# Which biaxial strain in the (001) plane gives Si3Ge2SnN8 (C2) the wanted strain normal to the plane

For Si3Ge2SnN8 (C2), the biaxial strain in the (001) plane that gives a strain normal to the plane of −1.299 %, within 0.100 %, is sought here with PBEsol in VASP. Calculations can be carried out only at the following settings: -2, -1, +1 and +2 %.

The first run, at −2 %, gives 1.251 %. So far the result is too high, and a crystal that is stretched in a plane usually gets thinner across it. This points to −1 % as the next setting, which yields 0.635 %.

Drawing a straight line through the last two results points to about +2.1 %. At +2 %, the nearest setting available, the result is −1.285 %. This is within the tolerance of the target, and the search ends.

In order of execution, the runs discussed so far are summarized below.

```
strain (%)  normal strain (%)
−2                      1.251
−1                      0.635
2                      −1.285
```